Using PET-MAD-S 1.6 in UPET, we search for the strain along [100] under uniaxial stress at which the volume per atom of RbTiCuN2 (P-4m2) equals 16.62 Å³ to within 0.02 Å³. Here the choice is limited: a run can be performed at -3, -1.5, 0, +1.5 and +3 %, and at no other setting.

We begin at 0 %, where the calculation yields 16.83 Å³.

To correct a value that is too high, we use the fact that stretching a crystal usually gives it more volume. It points to −3 % as the next setting, for which we find 16.63 Å³. The result therefore lies close enough to the target of 16.62 Å³, and we stop after two runs.